## Screening crystals of space group Cm for a target formation energy

Which of 14 crystals of space group Cm has a formation energy of -0.242 eV/atom within 0.040 eV/atom? The formation energy is calculated with PBE+D3(BJ) in the unnamed code, one candidate at a time.

Earlier calculations give the following values of volume per atom for the candidates.

```
candidate     volume per atom (Å³)
ZrHf2Se5S                    23.92
NbMoSe4                      20.10
ZrHfSn4Se4S8                 23.20
VWMo2S6O2                    16.13
W4S3O5                       14.47
NaZr2HO5                     12.87
MoSeS                        18.53
Bi3SbTe5Se                   32.53
Hf3Se5S                      23.90
Sn4Se3S5                     23.74
AlGa2In3Se6                  24.22
Ga2In2TeSe3                  28.20
As3PH16F4                    24.76
W4MoS10                      17.36
```

The choice uses the trend found earlier for crystals of space group Cm: a larger volume per atom mostly comes with a higher formation energy.

The search begins with NaZr2HO5, with a formation energy of -2.657 eV/atom. A larger volume per atom should raise the result, so Bi3SbTe5Se (32.53 Å³) is calculated next, giving -0.221 eV/atom. This crystal matches the target of -0.242 eV/atom within tolerance and is the one sought, found after two runs.